The search covers 11 crystals that contain calcium, of which one with a volume per atom of 23.838 Å³, to within 0.500 Å³, is required. Each candidate is calculated individually with r2SCAN in VASP 6.6.1.

The following table lists the candidates together with their known mean atomic mass.

```
candidate   structure  mean atomic mass (u)
Sr2Ca2As2O       Cmm2                  60.2
CaPbS2         P4/mmm                  77.8
Ca3ZnO4          R-3m                  31.2
CaMg2AsP         P3m1                  38.9
CaZnIN            R3m                  61.6
Ca3MgTe8          R-3                  97.1
Ca6SiGeO2       Fm-3m                  37.3
Ca2TiRuO6        I4/m                  32.5
Ca2MgS3         P-3m1                  33.4
CaCO3            Ama2                  20.0
Ca2AsF          P-3m1                  43.5
```

The choice is guided by a trend in earlier results for crystals that contain calcium: those with a higher mean atomic mass mostly show a larger volume per atom.

1. The first candidate is Ca2MgS3, for which the volume per atom comes out as 21.213 Å³.
2. To raise the result, the search moves to a higher mean atomic mass, selecting Ca2AsF (43.5 u). The value obtained is 23.839 Å³.

With this value, the crystal meets the target of 23.838 Å³ and the search is complete after two runs.